**Crystals of space group P4mm that contain oxygen screened for a target volume per atom**

Which of 10 crystals of space group P4mm that contain oxygen has a volume per atom of 13.3 Å³, within 0.1 Å³? The volume per atom is calculated with SevenNet-l3i5+D3(BJ) in SevenNet 0.13.0, one candidate at a time.

Known mean atomic masses of the candidates:

| candidate | mean atomic mass (u) |
|---|---|
| BaTiO3 | 46.6 |
| TiSnO3 | 42.9 |
| MgCd2Sn3O6 | 58.4 |
| BaSrTiSnO6 | 48.8 |
| AgBiO2 | 87.2 |
| Sr2ZrSnO6 | 48.1 |
| CaTi2PbO6 | 43.9 |
| PbZrO3 | 69.3 |
| HfTiPb2O6 | 73.7 |
| SrTiO3 | 36.7 |

For crystals of space group P4mm that contain oxygen, a higher mean atomic mass has mostly been found together with a larger volume per atom in earlier results. The next candidate was selected on this basis. The first candidate is BaTiO3. Its volume per atom comes out as 13.1 Å³. This is too low, so a crystal with a higher mean atomic mass is taken next: BaSrTiSnO6, with 48.8 u. It gives 13.2 Å³. The crystal sought is therefore this one. No further candidates were examined.